## Crystals that contain oxygen: identification of a crystal with a target minimum optical phonon frequency

Target: a minimum optical phonon frequency of 146.4 cm⁻¹, within 3.0 cm⁻¹. Candidates: 10 crystals that contain oxygen. Method: HSE06 in the unnamed plane-wave code, one candidate per run.

Values of bulk modulus for each candidate, from earlier calculations, are listed below.

| candidate | bulk modulus (GPa) |
|---|---|
| TiGeN2O (Cc) | 100.8 |
| Sr2MnO3 (Immm) | 96.7 |
| Mg2Sc6O (Fm-3m) | 65.0 |
| AlIrO4 (I4_1md) | 266.4 |
| YTaO4 (Cmc2_1) | 115.8 |
| GdGa3O6 (R3) | 183.6 |
| CaPbO3 (R-3) | 119.9 |
| Zn2SiSnO6 (R3) | 231.9 |
| GaIrO4 (I4_1md) | 255.6 |
| La3InO (Pm-3m) | 70.8 |

The selection uses a trend from earlier results for crystals that contain oxygen: where the bulk modulus is higher, the minimum optical phonon frequency is mostly higher. The search starts with AlIrO4, which gives 192.8 cm⁻¹. Above target. Next is GdGa3O6, with a lower bulk modulus (183.6 GPa). Result: 127.8 cm⁻¹. Too low. Moving to a higher bulk modulus, the next run is Zn2SiSnO6 (bulk modulus 231.9 GPa), with a result of 114.4 cm⁻¹. With Zn2SiSnO6 the deviation increased, against the expected trend. The bulk modulus alone does not account for the result, so further runs follow. Since the value is below the target, GaIrO4 is chosen next for its higher bulk modulus of 255.6 GPa. It yields 146.6 cm⁻¹. This meets the target of 146.4 cm⁻¹, so the search ends with this crystal after four runs.